Which of these 11 crystals that contain oxygen has a Debye temperature of 152.5 K, within 20.0 K? I answered this with LDA calculations in the unnamed plane-wave code, one candidate after another. For reference, here is the volume per atom of every candidate from earlier calculations.

| candidate | volume per atom (Å³) |
|---|---|
| WMoO4 (Cmmm) | 10.7 |
| CaSn2PbO6 (P4/mmm) | 12.9 |
| LaScTa2O8 (C2) | 11.9 |
| NaCoO2 (R-3m) | 8.9 |
| ScAlGa2O6 (R3) | 9.6 |
| OsO3 (ReO3 type) | 12.7 |
| ScAlO3 (P6_3/mmc) | 10.0 |
| Na2Li2Ta3NbO12 (R3) | 10.9 |
| CsRb2TaO8 (I-42m) | 16.1 |
| Ba2I2O (Ibam) | 33.0 |
| MgSiO3 (R-3) | 8.6 |

I rely on a trend seen in earlier results for crystals that contain oxygen: those with a larger volume per atom mostly have a lower Debye temperature.

Starting with ScAlGa2O6, I obtain a Debye temperature of 685.7 K. Too high, so I move to a larger volume per atom and pick Ba2I2O (33.0 Å³). The result is 146.0 K. I stopped here, since this crystal fits the target of 152.5 K.